Finding a crystal with a chosen ionisation energy among films with (110) faces

This search covers 8 films with (110) faces. The goal is an ionisation energy of 7.2 eV, within 0.1 eV. Candidates are calculated one at a time with HSE06@PBE in GPAW. Before these calculations, all structures were relaxed with PBEsol. The table below lists the band gap of each candidate from earlier calculations.

```
candidate,crystal structure,film,band gap (eV)
LiCl(110),rock salt,16.1 Å,6.401
AlP(110),zinc blende,5.8 Å,1.068
ZnCl2(110),I-42d,5.8 Å,5.801
BeO(110),P4_2/mnm,4.9 Å,6.815
BeTe(110),zinc blende,17.8 Å,2.233
ZnTe(110),zinc blende,19.3 Å,2.452
MgCdSe2(110),Pmn2_1,7.6 Å,1.870
InAgS2(110),I-42d,6.2 Å,2.517
```

For films with (110) faces, earlier results link two properties. A larger band gap mostly comes with a higher ionisation energy. We pick candidates with this in mind.

We begin with BeO(110), which gives 8.6 eV. We are above the target. Next is ZnCl2(110), with a smaller band gap of 5.801 eV. Its result is 8.4 eV. The last result is too high. We therefore try InAgS2(110), whose band gap of 2.517 eV is smaller. This gives 6.6 eV. The search ends here without a match. Based on the results so far and the rule that guided the search, the wanted crystal should have a band gap between 2.517 eV and 5.801 eV. None of the untried candidates has a band gap in that range. The closest result was that of InAgS2(110), with 6.6 eV. The search took three runs in total.